## Search over pressure for the Drude plasma energy of LaCu2 (P6/mmm)

The aim is the pressure at which LaCu2 (P6/mmm) has a Drude plasma energy of 5.406 eV, within 0.003 eV. Runs with PBEsol in the unnamed code are used to find it. Runs are available only at 0, 2.5, 5, 7.5 and 10 GPa.

The run at 0 GPa comes first and gives 5.243 eV. An end-of-range setting was used first. Its value was too low, and only one direction was left open. The next run, at 2.5 GPa, gave 5.330 eV. A straight line through the last two runs reaches the target at about 4.7 GPa. The nearest available setting, 5 GPa, gives 5.372 eV. A linear estimate from the last two results puts the target near 7.0 GPa. The closest setting is 7.5 GPa, which gives 5.406 eV. This meets the target of 5.406 eV within the tolerance, and the search stops after four runs.